The task: among 11 crystals that contain lead, find one with an effective hole mass of 0.286 mₑ, within 0.030 mₑ. Each candidate takes a PBEsol calculation in Quantum ESPRESSO, run one after another.

The table below lists the minimum direct gap of every candidate, taken from earlier calculations.

\begin{tabular}{lrr}
\hline
candidate & structure & minimum direct gap (eV) \\
\hline
Cs2Pb2Br5Cl & Fmm2 & 1.69 \\
Zn3PbTe2Se2 & Cm & 1.24 \\
SrPb3Se2S2 & R-3m & 0.69 \\
Zn5PbS6 & P3m1 & 1.13 \\
LaTa3Pb3O12 & R3m & 2.98 \\
CaZr2PbO6 & Amm2 & 3.33 \\
Sc2ZrPbO6 & R32 & 2.35 \\
ZrTiPb2O6 & I4mm & 2.61 \\
MgPbTeSe & R3m & 0.90 \\
PbZrO3 & P4mm & 2.60 \\
CdPb2S3 & P-3m1 & 0.66 \\
\hline
\end{tabular}

Earlier results for crystals that contain lead show that those with a larger minimum direct gap mostly have a larger effective hole mass. We use this to guide the choice.

The calculation for SrPb3Se2S2, the first candidate, gives 0.198 mₑ. That is too low, so the next crystal should have a larger minimum direct gap: MgPbTeSe, with 0.90 eV. It gives 0.279 mₑ. That matches 0.286 mₑ closely enough, and we have found our crystal.